Question: which of these 10 crystals of space group P-3m1 reaches a minimum direct gap of 1.750 eV, within 0.100 eV? I answer it by calculating candidates one by one with LDA in GPAW. The structures used here had already been relaxed with r2SCAN. The mean atomic mass of each candidate is already known and listed below.

```
candidate,mean atomic mass (u)
Al7InN8,26
BaMg2N2,43
BaMg2Sb2,86
BaMg2P2,50
CaZn2P2,47
LaYAl2O6,38
SrCa2N2,39
LaLuAl2O6,46
BaMg2As2,67
SnPb2Te2Se,145
```

Among crystals of space group P-3m1, a higher mean atomic mass has mostly gone with a smaller minimum direct gap in earlier results, and this guides my choice.

1. I start with BaMg2N2, whose minimum direct gap comes out as 1.189 eV.
2. The result is below the target. Next I try Al7InN8, whose mean atomic mass is lower (26 u), and obtain 3.829 eV.
3. A straight line through the last two results puts the target at a mean atomic mass of about 39 u. Of the crystals left, SrCa2N2 comes nearest (39 u), and it gives 1.788 eV.

This crystal meets the requirement, and the search ends.